**Matching a target change in volume per atom within point defects in crystals that contain oxygen**

The task is to find, among 10 point defects in crystals that contain oxygen, one with a change in volume per atom of 3.66 % ± 0.20 %. The candidates are calculated one after another with PBEsol in the unnamed code. The distance to the site's neighbours of each candidate is known from earlier calculations and is listed below.

```
candidate,crystal structure,defect,mean distance to neighbours (Å)
SnO2,P4_2/mnm,"Se-doped, cell of 24 atoms",2.47
BaSrZrTiO6,P4_2/m,"V-doped, cell of 40 atoms",1.96
Si2CO6,C2,12.5% Sb,2.00
Y2CN2O2,P6_3/mmc,"B-doped, cell of 42 atoms",1.34
LaCoO3,R-3c,"Sn-doped, cell of 40 atoms",2.04
ZnO,zinc blende,6.25% Pb,2.30
AlGa3O6,Cm,8.33% N,2.00
MgZnO2,P-4m2,25% Ga,1.92
HfTiPb2O6,Pmm2,"Nb-doped, cell of 40 atoms",1.97
La5Sn3O,I4/mcm,"Cl-doped, cell of 36 atoms",2.71
```

For point defects in crystals that contain oxygen, earlier results indicate that a larger distance to the site's neighbours mostly goes with a larger change in volume per atom. The search uses this relation.

The first candidate is MgZnO2 with 25% Ga. Its change in volume per atom comes out as 1.87 %.

The last value is too low. Choosing a larger distance to the site's neighbours leads to ZnO with 6.25% Pb, with a distance to the site's neighbours of 2.30 Å, which gives 3.56 %.

This matches the target of 3.66 % within the tolerance. The crystal sought has been found.